The aim is to find the biaxial strain in the (110) plane at which TiN (rock salt) has a density of 5.18 g/cm³, within 0.01 g/cm³. The runs use RPBE in VASP. Runs can be made at -2, -1, 0, +1 and +2 % only.

The first run, at 0 %, gives 5.25 g/cm³. So far the value was too high. The search moved to +2 % because stretching a crystal usually lowers its density. This run gave 5.11 g/cm³.

By a linear estimate, the target lies at about +1.0 %. The run is made at +1 %, the nearest possible setting. It yields 5.18 g/cm³. This is close enough to the target. The search took three runs in all.